## Share of Se replaced by Te and the mean nearest-neighbour distance of HfSeS (single layer)

Calculations with r2SCAN in VASP show at which share of Se replaced by Te the mean nearest-neighbour distance of HfSeS (single layer) comes to 2.6206 Å, within 0.0040 Å. The calculations can be done at 0, 25, 50, 75 and 100 % only.

First, a run at 25 %. It gives 2.5994 Å. The result falls short of the target. We need a second point to find the direction. At 75 % we get 2.6351 Å. By a linear estimate from the last two runs, the target lies near 55 %. The closest setting is 50 %. Its result is 2.6191 Å. This is close enough to the target of 2.6206 Å. The search stops here.